A search among crystals of three elements for a target maximum instantaneous d-shell moment

The aim is to identify which of 11 crystals of three elements has a maximum instantaneous d-shell moment of 1.78 μB, to within 0.10 μB. The maximum instantaneous d-shell moment is calculated with PBEsol+DMFT in w2dynamics, one candidate at a time. The calculations were performed on crystal structures that had first been relaxed with r2SCAN. DMFT describes the paramagnet at 600 K. For each candidate, the maximum lasting d-shell moment has been determined in previous calculations, as summarised in the table below.

```
candidate     structure  max. lasting moment of a d shell (μB)
TaMoSi             Fmmm                                   0.14
HfTiO              P2/m                                   0.07
CrPd3Pt              Cm                                   3.98
CoPtSi     half-Heusler                                   0.17
MnFe2Pt5         I4/mmm                                   4.03
CoAuSn2           P-3m1                                   0.17
CaNi4O8            R-3m                                   1.77
Al3RhRu2           Cmmm                                   0.10
CuAsN2               P1                                   0.03
LaFeO3             R-3c                                   4.64
NiSiGe           P4/nmm                                   0.03
```

Earlier results for crystals of three elements show that those with a larger maximum lasting d-shell moment mostly also have a larger maximum instantaneous d-shell moment. This tendency guides the choice of candidates here.

Starting with LaFeO3, the calculated maximum instantaneous d-shell moment is 4.67 μB. To lower the result, a candidate with a smaller maximum lasting d-shell moment is selected, namely CoPtSi (0.17 μB). It yields 1.38 μB. This value is too low, so a crystal with a larger maximum lasting d-shell moment is considered next: CaNi4O8, whose maximum lasting d-shell moment is 1.77 μB. It gives 1.84 μB. The deviation from the target lies within the tolerance. This crystal is accordingly the one sought, found after three runs.